Find the strain along [001] under uniaxial stress for which the density of KNaAl2Te4 (I422) is 4.20 g/cm³, to within 0.01 g/cm³. The density comes from vdW-DF-cx calculations in SIESTA 5.4.2. The available settings are -3, -1.5, 0, +1.5 and +3 %. There are no runs at any other setting.

At -3 %, the result is 4.35 g/cm³. Current value: too high. The physics says that stretching a crystal usually lowers its density, so the next setting is -1.5 %, and it yields 4.32 g/cm³. A straight line through the last two runs reaches the target at about +4.5 %. The nearest available setting is +3 %, which gives 4.21 g/cm³. That meets the target of 4.20 g/cm³ within the tolerance, which ends the search.

Written out in one place, the runs above in the order they were made:

\begin{tabular}{lr}
\hline
strain (\%) & density (g/cm³) \\
\hline
-3 & 4.35 \\
-1.5 & 4.32 \\
3 & 4.21 \\
\hline
\end{tabular}